## Finding a target Fermi velocity among crystals with the Heusler structure that contain tin

Goal: among 13 crystals with the Heusler structure that contain tin, find one with a Fermi velocity of 5.6 ×10⁵ m/s within 0.3 ×10⁵ m/s. Each candidate is calculated in turn with PBEsol using GPAW 26.7.0.

Each candidate's mean nearest-neighbour distance, known from earlier calculations, is shown in the table.

| candidate | mean nearest-neighbour distance (Å) |
|---|---|
| Ni2PtSn | 2.610 |
| Co2NiSn | 2.533 |
| Ni2AgSn | 2.635 |
| Co2CuSn | 2.536 |
| HfNi2Sn | 2.684 |
| CoNi2Sn | 2.537 |
| Ni2CuSn | 2.554 |
| LuRu2Sn | 2.797 |
| CdAg2Sn | 2.943 |
| Ni2PdSn | 2.602 |
| Au2PdSn | 2.839 |
| Cu2AuSn | 2.719 |
| Ni2AuSn | 2.647 |

For crystals with the Heusler structure that contain tin, a larger mean nearest-neighbour distance has mostly gone with a higher Fermi velocity in earlier results. The choice is guided by that.

1. First up: Cu2AuSn, with a Fermi velocity of 11.0 ×10⁵ m/s.
2. Since the result exceeds the target, Co2NiSn follows, with a smaller mean nearest-neighbour distance of 2.533 Å, and yields 2.2 ×10⁵ m/s.
3. Linear estimate: a mean nearest-neighbour distance near 2.605 Å. The closest remaining candidate is Ni2PdSn at 2.602 Å, which yields 5.7 ×10⁵ m/s.

This is the crystal that was looked for. It meets 5.6 ×10⁵ m/s, and the search needed three runs.